Calculations with PBE, run in Quantum ESPRESSO, were used to find the biaxial strain in the (001) plane that brings the refractive index of KNbO3 (P4mm) to 2.438, allowing a deviation of 0.006. The geometries are taken from an earlier relaxation carried out with LDA. For this question the available runs cover 0, +0.75, +1.5 and +2.25 % only.

A first calculation at 0 % returns 2.424. The opening run sat at the end of the available range and fell short of the target. Only one direction is left to try, so +1.5 % follows, with a result of 2.488. The results at 0 % and +1.5 % enclose the target. The run at +0.75 %, which lies between them, comes out at 2.454. The search ends without a setting inside the tolerance. The target of 2.438 lies between the results for 0 % and +0.75 %, which are neighbours among the available settings, but both miss it. The closest is 0 %, with 2.424. Interpolating linearly between them places the target at roughly +0.35 %.